Using PBEsol in Quantum ESPRESSO 7.5, we search for the strain along [1-100] under uniaxial stress that gives AlCuO2 (R-3m) a density of 5.02 g/cm³, within 0.01 g/cm³. Only the settings 0, +1, +2 and +3 % were available for the calculations.

The search begins at 0 %, with a result of 5.13 g/cm³. The value so far is too high. Since stretching a crystal usually lowers its density, the next setting should lie on the side that corrects this, so we try +2 %, which gives 5.06 g/cm³.

From the last two runs, a linear estimate gives about +3.1 %. We take the nearest available setting, +3 %, and obtain 5.02 g/cm³. Since the result now agrees with the target within the tolerance, no further runs are needed.